To locate the biaxial strain in the (001) plane at which Sn (I4_1/amd) attains a density of 7.15 g/cm³ within 0.03 g/cm³, we performed PBEsol calculations in GPAW 26.7.0 at several settings. Only the settings 0, +1.5, +3 and +4.5 % are admissible in the runs, which means that the search proceeds over these values alone.

At 0 %, the starting point of the search, the result is 7.39 g/cm³. As the current result is too high and stretching a crystal usually lowers its density, the search continues on the side this indicates, with +1.5 %. That run gives 7.24 g/cm³. Fitting a straight line to the last two results suggests a setting of about +2.4 %. The run at +3 %, which is closest to this estimate, gives 7.09 g/cm³. Between the neighbouring settings +1.5 % and +3 % the result passes the target of 7.15 g/cm³, but neither lies within the tolerance, so no setting is found. The nearest is +3 %, which gives 7.09 g/cm³. A linear interpolation between the two results reaches the target at roughly +2.4 %.